For Ba2NbSnO6 (P4/mmm), the pressure was sought at which the calculated lattice parameter a equals 4.106 Å within 0.007 Å. All runs used PBEsol in SIESTA. Runs are restricted to 0, 5, 10 and 15 GPa.

Starting at 0 GPa, the calculation yields 4.160 Å.

So far the result is too high, and pressure usually shortens the lattice parameters. The search therefore moves to 5 GPa, where the value is 4.107 Å.

The result meets the target of 4.106 Å within the tolerance, which ends the search.